**Looking through crystals of space group P3m1 for a given mean nearest-neighbour distance**

I looked for a crystal among 16 crystals of space group P3m1 whose mean nearest-neighbour distance is 2.07 Å, allowing 0.03 Å either way, using PBEsol in VASP 6.6.1 on one candidate at a time. Below are the candidates with their known mean atomic mass.

| candidate | mean atomic mass (u) |
|---|---|
| AgAuPd2Ge2 | 110.49 |
| MnFe2CuGe2 | 62.57 |
| Zn6TeSe4S | 72.32 |
| TiNbN2 | 42.20 |
| MgCd2O3 | 49.52 |
| Cd6Te2Se3S | 99.89 |
| Si5C7 | 18.71 |
| AlGa7As8 | 69.65 |
| Co3Ag5PdSn3 | 98.22 |
| MgCd5Se3S3 | 76.62 |
| Ga3In2AsN6 | 49.81 |
| Cu2AgRu | 84.01 |
| TaSiSnC | 84.94 |
| Sb2PCl | 77.49 |
| TaNb2N3 | 68.13 |
| TaCr2CN2 | 54.16 |

I rely on a trend seen in earlier results for crystals of space group P3m1: those with a higher mean atomic mass mostly have a larger mean nearest-neighbour distance.

Starting with Ga3In2AsN6, I obtain a mean nearest-neighbour distance of 1.99 Å.

That is too low, so I take a crystal with a higher mean atomic mass: TaCr2CN2, with 54.16 u. It gives 2.06 Å.

I stopped here, since this crystal fits the target of 2.07 Å.